### Search among films that contain oxygen for a target electron affinity

This search runs through 9 films that contain oxygen one at a time, calculating the electron affinity with PBE in Quantum ESPRESSO 7.5, until one gives 1.474 eV within 0.200 eV.

Each candidate has a mean nearest-neighbour distance from earlier calculations. These are listed below.

| candidate | crystal structure | film | mean nearest-neighbour distance (Å) |
|---|---|---|---|
| Cs2O(11-20) | R-3m | 12.8 Å | 2.7146 |
| Sr3Mn2O5(001) | – | 13 Å, Mn at the surface | 2.2882 |
| TaVO5(010) | P2_1/m | 5.6 Å | 1.7751 |
| RbLaO2(11-20) | R-3m | 5.6 Å | 2.4800 |
| NbAlO4(100) | C2/m | 11.7 Å | 1.8731 |
| LaAl2BiO6(100) | I-42m | 8.1 Å | 1.9790 |
| LiTaO3(11-20) | R-3 | 5.3 Å | 1.9129 |
| Cd2As2O7(110) | C2/m | 11.1 Å | 1.8249 |
| SiCO4(110) | C222_1 | 13.5 Å | 1.4004 |

Among films that contain oxygen, a larger mean nearest-neighbour distance has mostly gone with a smaller electron affinity in earlier results. The search uses this as a guide.

Run 1: LiTaO3(11-20), with an electron affinity of 2.995 eV. Too high. A crystal with a larger mean nearest-neighbour distance is chosen, Sr3Mn2O5(001) (2.2882 Å), and gives 4.431 eV. Sr3Mn2O5(001) moved the value away from the target. The mean nearest-neighbour distance is therefore not the only factor, and the search continues. Since the value is above the target, the search moves to a larger mean nearest-neighbour distance. Cs2O(11-20), at 2.7146 Å, yields 1.488 eV. This matches 1.474 eV within the tolerance. The search ends here.